Dependence of the volume per atom of Si4Ge5Sn (I-4) on strain along [001] under uniaxial stress

Calculations with PET-MAD-S 1.6 in UPET locate the strain along [001] under uniaxial stress that brings the volume per atom of Si4Ge5Sn (I-4) to 22.55 Å³, within 0.01 Å³. The computed data cover only the settings -1, -0.5, 0, +0.5 and +1 %.

The search starts at -0.5 %, with 22.60 Å³. The value so far is too high. Since stretching a crystal usually gives it more volume, the next run uses -1 %, which gives 22.56 Å³. As this lies within the tolerance, no further runs are needed. The search took two runs.